### InAg3 (Cu3Au type): setting the entropy at 298 K by pressure

The question is which pressure brings the entropy at 298 K of InAg3 (Cu3Au type) to 41.3 J/(K·mol of atoms), within 0.2 J/(K·mol of atoms). Calculations with PBEsol in VASP answer it. Runs are possible only at 0, 2.5, 5 and 7.5 GPa.

The first run, at 2.5 GPa, gives 43.3 J/(K·mol of atoms). The result lies above the target. With one point, the trend is unknown. The next run, at 7.5 GPa, gives 40.9 J/(K·mol of atoms). The runs at 2.5 GPa and 7.5 GPa bracket the target. So 5 GPa, in between, comes next. It gives 42.0 J/(K·mol of atoms). No setting meets the target. The neighbouring settings 5 GPa and 7.5 GPa bracket 41.3 J/(K·mol of atoms). Neither result is within the tolerance. The closer one is 7.5 GPa, at 40.9 J/(K·mol of atoms). A straight line between the two reaches 41.3 J/(K·mol of atoms) at about 6.6 GPa.